Searching among crystals of space group F222 for a chosen Young's modulus

Among 15 crystals of space group F222, the aim is one with a Young's modulus of 208 GPa, give or take 5 GPa. The Young's modulus is calculated with PET-OMAD-S in UPET 0.3.1 for one candidate after another. As a starting point, here is the mean nearest-neighbour distance of each candidate from earlier calculations.

```json
[
  {"candidate": "TiNbSi4", "mean nearest-neighbour distance (Å)": 2.54},
  {"candidate": "Sr10Si3Ge3", "mean nearest-neighbour distance (Å)": 3.08},
  {"candidate": "HfNbSi4", "mean nearest-neighbour distance (Å)": 2.59},
  {"candidate": "TiTaSi2Ge2", "mean nearest-neighbour distance (Å)": 2.57},
  {"candidate": "ScNbGe4", "mean nearest-neighbour distance (Å)": 2.68},
  {"candidate": "HfTiSi4", "mean nearest-neighbour distance (Å)": 2.58},
  {"candidate": "ZrHfSi4", "mean nearest-neighbour distance (Å)": 2.65},
  {"candidate": "HfTiSi2Ge2", "mean nearest-neighbour distance (Å)": 2.63},
  {"candidate": "TiNbGe4", "mean nearest-neighbour distance (Å)": 2.62},
  {"candidate": "Sc2Ta2GaAs", "mean nearest-neighbour distance (Å)": 2.70},
  {"candidate": "ScNbSn4", "mean nearest-neighbour distance (Å)": 2.92},
  {"candidate": "ScTaIn2As2", "mean nearest-neighbour distance (Å)": 2.79},
  {"candidate": "TiNbSi2Ge2", "mean nearest-neighbour distance (Å)": 2.57},
  {"candidate": "TiVGe4", "mean nearest-neighbour distance (Å)": 2.58},
  {"candidate": "ZrTiSi2Ge2", "mean nearest-neighbour distance (Å)": 2.64}
]
```

Among crystals of space group F222, a larger mean nearest-neighbour distance has mostly gone together with a lower Young's modulus in earlier results, and that pattern guides the search.

The first candidate is TiNbGe4, and its Young's modulus comes out as 229 GPa. Above the target, then. Next in line is ScNbGe4, chosen for its larger mean nearest-neighbour distance of 2.68 Å, and it gives 187 GPa. By a linear estimate from the last two results, the target lies near a mean nearest-neighbour distance of 2.65 Å. The closest remaining candidate is ZrHfSi4, at 2.65 Å, which yields 201 GPa. To bring the value up, a crystal with a smaller mean nearest-neighbour distance is chosen: HfTiSi2Ge2, at 2.63 Å. It gives 209 GPa. This is the crystal the search was looking for, found after four runs.